Target: a pressure of -0.6 GPa ± 0.1 GPa for Li (fcc), by adjusting the volume per atom. Calculations: r2SCAN, VASP. The calculations can be run at 19.3, 20.139, 20.347, 20.978, 21.817, 22.656 and 23.495 Å³ and at no other settings.

The first run, at 19.3 Å³, gives 0.8 GPa. The value so far is too high. Since a smaller volume means a higher pressure, the next setting is 20.978 Å³, which gives -0.1 GPa. A linear estimate from the last two points puts the target near 21.91 Å³. We run at 21.817 Å³, the closest setting, and get -0.7 GPa. This matches the target of -0.6 GPa within tolerance. The search stops after three runs.